**A density target and a screen of crystals that contain cadmium**

Here the task is to pick, out of 16 crystals that contain cadmium, one whose density is 5.9 g/cm³, within 0.2 g/cm³. Each candidate is run separately with PET-OMat-S in UPET 0.3.1.

Each candidate's mean atomic mass is already available and listed here.

| candidate | structure | mean atomic mass (u) |
|---|---|---|
| LiCdCu6 | P4/mmm | 62.58 |
| Cd5HgTeSe5 | P3m1 | 107.09 |
| Mg2CdH6 | Fm-3m | 18.56 |
| Cd5Se2S3 | Cm | 81.62 |
| ZnCdPt2 | P4/mmm | 141.99 |
| Cd6Te2SeS3 | P31m | 92.07 |
| CdPb4Te4S | R3m | 148.37 |
| Mg3CdSi2Ge2N8 | P1 | 31.18 |
| Cd3HgAs8 | C222 | 94.77 |
| CdHg3TeSeS2 | Amm2 | 123.11 |
| Cd3HgSe4 | R-3m | 106.71 |
| Mn3CdTe4 | P-3m1 | 98.45 |
| CdGeB2C | Pmn2_1 | 43.73 |
| Mg3Zn2BeCd2S8 | Cmm2 | 43.37 |
| Mg2ZnCdO4 | Pm | 36.30 |
| CdGe2SnP4 | I-4 | 62.53 |

Among crystals that contain cadmium, a higher mean atomic mass mostly goes with a higher density, at least in earlier results. That is a useful guide here.

The first candidate is ZnCdPt2, and its density comes out as 14.7 g/cm³. With the last result too high, Mg2CdH6 follows (mean atomic mass 18.56 u, which is lower), and it gives 3.2 g/cm³. The last two results, joined by a straight line, reach the target at a mean atomic mass of about 47.54 u. So next is CdGeB2C, with 43.73 u, giving 5.1 g/cm³. From a linear estimate, the target should be near a mean atomic mass of 54.33 u. Among the remaining crystals, CdGe2SnP4 (62.53 u) is closest and gives 4.3 g/cm³. Against expectation, CdGe2SnP4 lands further from the target, which shows that mean atomic mass isn't the only factor. With the last result too low, Cd5Se2S3 follows (mean atomic mass 81.62 u, which is higher), and it gives 4.9 g/cm³. A straight line through the last two results puts the target at a mean atomic mass of about 113.44 u. Of those left, Cd5HgTeSe5 comes nearest (107.09 u), and it gives 5.7 g/cm³. Close enough: this is the crystal that was wanted.